### Finding the pressure that gives Nb3CS2 (P-3m1) a chosen lattice parameter a

We want the pressure at which Nb3CS2 (P-3m1) has a lattice parameter a of 3.1612 Å, within 0.0030 Å. To find it, runs are made with PET-OMat-S in UPET. Runs are possible at 0, 3, 6, 9 and 12 GPa and at no other settings.

Starting at 0 GPa, we obtain 3.1823 Å.

The current value is too high. It is known that pressure usually shortens the lattice parameters, so the appropriate next step is 3 GPa, for which the value is 3.1627 Å. Since this is close enough to 3.1612 Å, the search ends at this point.